Suppose a minimum direct gap of 1.87 eV is required, within 0.10 eV. Which of 9 crystals of space group C2/m provides it? We calculate candidates one at a time, using FLEUR with LDA. These values were computed on structures relaxed beforehand with PBE. The candidates, with their known mean atomic mass, are:

```json
[
  {"candidate": "Ca4SeCI2", "mean atomic mass (u)": 63.1},
  {"candidate": "Ba2LaTaO6", "mean atomic mass (u)": 69.1},
  {"candidate": "TlBiSeO", "mean atomic mass (u)": 127.1},
  {"candidate": "TlBiSeS", "mean atomic mass (u)": 131.1},
  {"candidate": "In2O3", "mean atomic mass (u)": 55.5},
  {"candidate": "ScInN2", "mean atomic mass (u)": 46.9},
  {"candidate": "Al2O3", "mean atomic mass (u)": 20.4},
  {"candidate": "LiTl2Bi3Se6", "mean atomic mass (u)": 126.4},
  {"candidate": "InAu7O4", "mean atomic mass (u)": 129.8}
]
```

Since earlier results for crystals of space group C2/m show that a higher mean atomic mass mostly comes with a smaller minimum direct gap, the mean atomic mass serves as a guide. Starting with TlBiSeO, the calculation gives a minimum direct gap of 0.43 eV. As the value falls short of the target, the next candidate should have a lower mean atomic mass. This is Ba2LaTaO6, at 69.1 u, which gives 3.58 eV. To bring the value down, LiTl2Bi3Se6 is calculated (mean atomic mass 126.4 u, higher): 0.67 eV. Here the search ends without a result. By the rule that guided it and the outcome of the three runs, the wanted mean atomic mass lies between 69.1 u and 126.4 u. Since none of the untried candidates falls in that interval, there is nothing left to compute. The closest value obtained was 0.67 eV, for LiTl2Bi3Se6.